For BaO2 (I4/mmm), the share of Ba replaced by Sr is sought at which an electronic permittivity of 3.24 is obtained, with a tolerance of 0.01. All runs were carried out with r2SCAN in the unnamed code. The set of settings for which runs are possible is limited to 0, 25, 50, 75 and 100 %.

Starting at 0 %, the calculation yields 3.36. A value that was too high was obtained at the extreme setting used first, so that only one side of the range was left to be searched. The calculation with 25 % gave 3.30. A straight line through the last two results reaches the target at about 50 %. The nearest available setting, 50 %, gives 3.24. Since the deviation from 3.24 is within the tolerance, this setting was accepted and the search was terminated after three runs.